The question was which of 14 crystals that contain copper has a volume per atom of 21.0 Å³, to within 0.6 Å³. I calculated the volume per atom for one candidate at a time with PBEsol in CP2K.

We already have the mean atomic mass for all of them, as listed here.

\begin{tabular}{lr}
\hline
candidate & mean atomic mass (u) \\
\hline
CuAgPdSn (F-43m) & 99 \\
Al3CuIr (P3m1) & 67 \\
LaZr2CuO6 (P4/mmm) & 48 \\
LiNi3Cu3Sn (Amm2) & 62 \\
CuAu3 (Cu3Au type) & 164 \\
In2Cu2AgAu (P-6m2) & 110 \\
CuCl (zinc blende) & 49 \\
CuGeTeSe (P4/mmm) & 86 \\
LiGaNi3Cu3 (Amm2) & 55 \\
ScCu2Si2 (I4/mmm) & 46 \\
LaCuTe2 (R-3m) & 114 \\
AlCu (P4/mmm) & 45 \\
Cu2SnPbTe4 (I-4) & 120 \\
ZrCdCu2 (Heusler) & 83 \\
\hline
\end{tabular}

Earlier results for crystals that contain copper show that those with a higher mean atomic mass mostly have a larger volume per atom, and I used that to guide the choice.

First up was AlCu, at 13.2 Å³. With the result too low, I turned to CuGeTeSe, which has a higher mean atomic mass (86 u), and obtained 21.2 Å³. So this is the crystal in question, and the search ended after two runs.